Using PBE in VASP, we calculated the maximum atomic spin moment of one candidate at a time, looking among 10 films with (110) faces that contain platinum for a value of 2.9 μB within 0.1 μB. The table below lists the density of states near the Fermi level of each candidate, taken from earlier calculations.

| candidate | crystal structure | film | DOS within 0.2 eV of the Fermi level (states/eV per atom) |
|---|---|---|---|
| NiPdPt2(110) | Pmmm | 6.7 Å | 1.77 |
| NiPt(110) | – | 12 Å, Pt at the surface | 1.51 |
| Sc2Mn3Pt5Sb5(110) | – | 11 Å, Sc at the surface | 0.33 |
| Ni2CuPt(110) | – | 8 Å, Cu at the surface | 1.49 |
| Co2PdPt(110) | Pmmm | 8.7 Å | 1.28 |
| Ni2PdPt(110) | Pmmm | 8.7 Å | 1.64 |
| Ni3Pt(110) | C2/m | 8.8 Å | 1.55 |
| Fe5Ni4Pt(110) | Pmmm | 8.4 Å | 0.91 |
| Fe2PdPt(110) | Pmmm | 8.8 Å | 0.93 |
| FeNi3Pt2(110) | – | 12 Å, Fe at the surface | 1.27 |

The choice was guided by earlier results for films with (110) faces that contain platinum: among them, a higher density of states near the Fermi level mostly came with a smaller maximum atomic spin moment.

Starting with Ni2CuPt(110), we found a maximum atomic spin moment of 0.7 μB. Since the value was below the target, the search moved to a lower density of states near the Fermi level with Fe5Ni4Pt(110), at 0.91 states/eV per atom, which gave 3.0 μB. This crystal fell within the tolerance, so the search was complete after two runs.